Finding the biaxial strain in the (10-10) plane at which Sc2Ge2Te5 (P-3m1) reaches a target density

Exercise: at which biaxial strain in the (10-10) plane does the density of Sc2Ge2Te5 (P-3m1) reach 5.708 g/cm³, within 0.010 g/cm³? Calculations with rev-vdW-DF2 in VASP answer this. We may compute the crystal at -1.6, -0.8, 0, +0.8 and +1.6 % and at no other setting.

Start at 0 %: the result is 5.645 g/cm³.

With the value too low and given that stretching a crystal usually lowers its density, the search moves to -0.8 %. Result: 5.713 g/cm³. This is within the tolerance, and the search stops here, after two runs.